This section searches 10 crystals of three elements for an elastic constant C33 of 225.2 GPa within 20.0 GPa. Each candidate is calculated in turn with PET-OMAD-S in UPET.

Earlier calculations give the mean nearest-neighbour distance of each candidate, as the following table lists.

```
candidate  structure  mean nearest-neighbour distance (Å)
LaAgPb5       P4/mmm                               3.1326
Mo2AsN         P-6m2                               2.2851
Be5CdTe6        P31m                               2.4577
In2Pt8Bi      P4/mmm                               2.8061
GaB2Sb3         P3m1                               2.3244
Si3Ge3N8          P3                               1.7622
Zr3Ge3N8        R-3m                               1.9755
Zr2Hf5C7      I4/mmm                               2.3054
Hf2NbC3       I4/mmm                               2.2489
Hg5SeS4        I-4m2                               2.5563
```

Earlier results establish a rule that holds for crystals of three elements: as the mean nearest-neighbour distance rises, the elastic constant C33 mostly falls. This rule steers the search.

The first candidate is Zr2Hf5C7, and its elastic constant C33 comes out as 504.7 GPa. This is too high, so we turn to a crystal with a larger mean nearest-neighbour distance: In2Pt8Bi, with 2.8061 Å, which gives 221.6 GPa. This crystal is the one the search looks for, so it ends here.